Finding the share of Cd replaced by Ba that gives CdO (rock salt) the mean nearest-neighbour distance we want

Suppose we want the mean nearest-neighbour distance of CdO (rock salt) to be 2.5367 Å, give or take 0.0200 Å. What share of Cd replaced by Ba is needed? Calculations with PBEsol, using Quantum ESPRESSO, will tell us. You cannot pick any setting you like, though. A run can be carried out at 0, 25, 50, 75 and 100 % only.

Our first calculation is at 75 %. The result is 2.6799 Å. We are above the target, and we cannot tell from one result which way to go. A run at 25 % gives 2.4770 Å. A linear estimate from the last two runs points to about 40 %. The nearest setting we can use is 50 %, and it gives 2.5711 Å. The search stops here without a setting that works. For 25 % and 50 %, which sit side by side among the available settings, the results lie either side of 2.5367 Å but both fall outside the tolerance. The better of the two is 50 %, at 2.5711 Å. A straight line between them crosses the target at about 41 %.